An effective electron mass of 0.553 mₑ, to within 0.040 mₑ, is the aim of a search among 13 crystals that contain arsenic. Candidates are calculated one at a time with r2SCAN+D3(BJ) in GPAW.

For each candidate, the band gap from earlier calculations is shown in the table.

| candidate | structure | band gap (eV) |
|---|---|---|
| Ga4As3P | Cm | 1.24 |
| As2S3 | P2_1/c | 2.10 |
| SbAsS2I2 | P2_1/m | 1.67 |
| Al3InAs2P2 | P3m1 | 1.25 |
| Al4AsP3 | P3m1 | 2.03 |
| Al2AsP | R3m | 1.72 |
| K2NaAsCl6 | Fm-3m | 3.37 |
| LiZnAs | half-Heusler | 1.34 |
| AlB3As4 | Imm2 | 0.83 |
| InB4As2N3 | Cm | 0.44 |
| AsF5 | P6_3/mmc | 5.76 |
| AsPO4 | Pnma | 5.44 |
| AlGa2As3 | I-4m2 | 1.47 |

Earlier results for crystals that contain arsenic indicate that a larger band gap mostly comes with a larger effective electron mass, and the candidates are chosen with this in mind.

1. The search starts with Al4AsP3, giving 0.332 mₑ.
2. The result falls short of the target, and a candidate with a larger band gap is therefore chosen, namely K2NaAsCl6 (3.37 eV). It yields 0.553 mₑ.

With this result, the search is concluded. This crystal meets the target.